## Candidates from crystals that contain barium with a required shear modulus

We look for a crystal among 15 crystals that contain barium whose shear modulus is 39 GPa, to within 4 GPa. Each candidate is calculated in turn with PBEsol, using VASP.

Previous calculations have established the volume per atom of each candidate. These values are collected here.

| candidate | structure | volume per atom (Å³) |
|---|---|---|
| BaPd2Bi2 | P4/mmm | 26.626 |
| BaSrTaAlO6 | F-43m | 12.153 |
| Ba2NiPtO6 | P3m1 | 14.091 |
| BaPbO3 | cubic perovskite | 15.818 |
| BaCrO3 | cubic perovskite | 11.719 |
| BaCaF4 | R-3m | 16.460 |
| Ba2NaBrO6 | Fm-3m | 13.546 |
| BaCdPt | P-6m2 | 27.822 |
| BaTaAlPbO6 | F-43m | 12.322 |
| BaSr3O4 | Pm-3m | 17.958 |
| Ba2MnTeO6 | Fm-3m | 13.618 |
| Ba2AlGaSi2H2 | Cm | 20.088 |
| BaLi4Se2I2 | P4/mmm | 29.040 |
| Ba2NiWO6 | Fm-3m | 12.847 |
| Ba6AsPN2 | Fm-3m | 30.253 |

The choice of candidates is guided by earlier results for crystals that contain barium, in which a larger volume per atom mostly came with a lower shear modulus. For Ba6AsPN2, the first crystal calculated, the result is 28 GPa. To bring the value up, we go to a smaller volume per atom. The candidate BaCdPt, at 27.822 Å³, gives 9 GPa. The step to BaCdPt increased the distance to the target. Clearly the volume per atom does not account for everything, so we continue. Since the value is too low, the next candidate is Ba2AlGaSi2H2, with a smaller volume per atom of 20.088 Å³. Its result is 42 GPa. It matches the target of 39 GPa within the tolerance, and the search stops after three runs.